We want to find the strain along [100] under uniaxial stress at which the band gap of Ba2SrHf4PbO12 (I4/mmm) reaches 4.227 eV, within 0.007 eV. To answer this, we run calculations with r2SCAN in VASP. The calculations are possible at -2.4, -1.6, -0.8 and 0 % and at no other setting.

The search starts at 0 %, where the result is 4.367 eV. I start at one end of the range, and the result is too high. This leaves settings on one side only. With -1.6 %, the value becomes 4.279 eV.

We fit a straight line to the last two runs and find the target at roughly -2.55 %. Running at -2.4 %, the nearest available setting, gives 4.223 eV. The search stops here, with three runs in total, because this value matches 4.227 eV closely enough.